# Screening sheets that contain tellurium for a target effective electron mass

Among 10 sheets that contain tellurium, I'm looking for one whose effective electron mass comes to 0.18 mₑ, within 0.01 mₑ. Method: r2SCAN+D3(BJ) in VASP, one candidate per run.

Earlier calculations give the band gap of every candidate, listed below.

| candidate | form | band gap (eV) |
|---|---|---|
| Sb4Te4SeS | 2 layers | 0.4 |
| GaTeCl | single layer | 2.7 |
| W3MoTeS7 | 2 layers | 1.1 |
| InTe | 3 layers | 1.1 |
| WMoTeSe3 | single layer | 1.4 |
| Bi2Sb2Te5S | single layer | 0.9 |
| AsPTe3 | 3 layers | 0.4 |
| Ga2TeS | 2 layers | 0.8 |
| GaIn3Te4 | 2 layers | 1.2 |
| BiSb3Te6 | 2 layers | 0.7 |

Guide for the choice: in earlier results for sheets that contain tellurium, those with a larger band gap mostly also have a larger effective electron mass. Candidate 1 is GaTeCl, with an effective electron mass of 0.31 mₑ. The result is above the target, so the next candidate should have a smaller band gap. GaIn3Te4 has 1.2 eV and comes out at 0.18 mₑ. That matches the target of 0.18 mₑ, and the search is done after two runs.